**Which of the crystals of space group Cmmm that contain nitrogen comes closest to a target density?**

Among 13 crystals of space group Cmmm that contain nitrogen, one with a density of 6.5 g/cm³, within 0.2 g/cm³, is to be found. Candidates are calculated one by one with PET-OMAD-S in UPET 0.3.1.

The mean atomic mass is already known for every candidate, as listed below.

\begin{tabular}{lr}
\hline
candidate & mean atomic mass (u) \\
\hline
Zr4CN3 & 52.4 \\
Zr2HfNbN4 & 63.7 \\
Sc7GaN8 & 31.0 \\
Zr3MoN4 & 53.2 \\
ScInN2 & 46.9 \\
Sc3GaN4 & 32.6 \\
Sc3AlN4 & 27.2 \\
Sc3InN4 & 38.2 \\
Sc4AlInN6 & 33.8 \\
Y2Sc4AlGaN8 & 35.4 \\
Sc7AlN8 & 28.4 \\
HfTa7N8 & 97.3 \\
ZrNb5N6 & 53.3 \\
\hline
\end{tabular}

For crystals of space group Cmmm that contain nitrogen, earlier results suggest that the density tends to be higher when the mean atomic mass is higher. We let this guide the search.

A calculation for Sc3InN4 comes first and yields 5.5 g/cm³.

The result is below the target. The next candidate should have a higher mean atomic mass, so we take ScInN2 (46.9 u) and obtain 6.5 g/cm³.

The result fits the target of 6.5 g/cm³, so this is the crystal we wanted. In all, the search took two runs.